### The density of crystals that contain carbon and the search for a prescribed value

It is asked which of 12 crystals that contain carbon has a density of 11.7 g/cm³, within 0.1 g/cm³. The density is calculated with PBEsol in the unnamed plane-wave code for one candidate at a time. The following table gives the mean atomic mass of the candidates, which is available before any calculation is made.

```
candidate     structure  mean atomic mass (u)
MoC           NiAs type                 53.98
TaBC2            P6_3mc                 53.95
HfSi4C5             I-4                 35.09
Nb2VC3            P-3m1                 45.46
Ti3CrCN3             Cm                 31.20
ZrC         zinc blende                 51.62
Si5GeSn2C2         Imm2                 47.45
GeC                Iba2                 42.32
HfV3CN3            P4mm                 48.17
Ta5V2SiC6           R3m                 79.06
Zr2SiC             R-3m                 55.64
Nb3Al2WC2          P3m1                 67.57
```

In earlier results for crystals that contain carbon, the density mostly rises with the mean atomic mass, a higher mean atomic mass going with a higher density. This trend guides the selection. A value of 8.7 g/cm³ results for TaBC2, the first candidate. Since the value falls short of the target, a candidate with a higher mean atomic mass is chosen, namely Nb3Al2WC2 (67.57 u). The calculation yields 8.0 g/cm³. For Nb3Al2WC2, the result departs from the target instead of approaching it. The mean atomic mass therefore cannot be the sole guide, and the search goes on. A crystal with a higher mean atomic mass is needed because the last value is too low. The choice falls on Ta5V2SiC6 (mean atomic mass 79.06 u), which gives 11.7 g/cm³. This crystal is therefore the one that was sought, and the search ends.